Screening films that contain iridium by density of states near the Fermi level

We look for a crystal among 12 films that contain iridium with a density of states near the Fermi level of 1.77 states/eV per atom. A result within 0.06 states/eV per atom counts. Each candidate is calculated on its own with PBE in VASP.

The table below lists the mean nearest-neighbour distance of each candidate. These values come from earlier calculations.

```
candidate        crystal structure                     film  mean nearest-neighbour distance (Å)
GaIr2Pb(11-20)               P-6m2                    7.9 Å                                 2.55
NiIr(110)                   P4/mmm                    7.5 Å                                 2.55
HfIrSi2(100)                Pmn2_1                   12.1 Å                                 2.51
Al3NiRhIr(110)                P4mm                    8.4 Å                                 2.52
IrWO4(010)                    Cmmm                   10.1 Å                                 1.98
Ir2SiGe(100)                  P2_1                   14.5 Å                                 2.49
PdIr4(100)                    C2/m                    7.9 Å                                 2.62
Ni2Ir4P3(111)                    –  10 Å, Ni at the surface                                 2.37
Co2PtIrSi4(001)                  –   9 Å, Pt at the surface                                 2.37
Pt2Ir(001)                    Immm                   16.7 Å                                 2.71
Nb2Ni3Ir3(111)                   –   9 Å, Ni at the surface                                 2.54
Ni2IrRuSi4(010)                  –  12 Å, Ru at the surface                                 2.32
```

For films that contain iridium, earlier results show that the mean nearest-neighbour distance and the density of states near the Fermi level mostly rise together. So a larger mean nearest-neighbour distance points to a higher density of states near the Fermi level. I chose candidates with this in mind.

We start with Al3NiRhIr(110). The result is 0.42 states/eV per atom. Since the result is too low, we look for a larger mean nearest-neighbour distance. Pt2Ir(001) has 2.71 Å. Its result is 1.79 states/eV per atom. The value is close enough to 1.77 states/eV per atom. This crystal is the answer.